We want the biaxial strain in the (0001) plane at which BaSnF6 (R-3) has a minimum direct gap of 6.25 eV, within 0.01 eV. To find it, runs are made with r2SCAN in VASP 6.6.1. Calculations can be run only at the following settings: -0.75, 0, +0.75 and +1.5 %.

The first run, at 0 %, gives 6.29 eV. The value is too high. A single run cannot tell us in which direction to move, so we try +0.75 % next, which gives 6.25 eV. Since this is close enough to 6.25 eV, the search ends at this point.